Here is how I found the biaxial strain in the (001) plane at which Ba2TiSnO6 (Pmm2) has a band gap of 1.70 eV, to within 0.02 eV. All runs were done with PBE in GPAW. Runs are possible only at -1.5, -0.75, 0, +0.75 and +1.5 %, so that is the set of settings to choose from.

At -1.5 %, the first calculation came out at 2.00 eV. Because the run at the end of the range already gave too high a value, the remaining candidates all lay on one side of it. Of those, 0 % was next, and it gave 1.81 eV. The last two runs, joined by a straight line, point to about +0.87 %. I ran the nearest setting available, +0.75 %, which came out at 1.71 eV. Since this lies within the tolerance, the search was complete after three runs.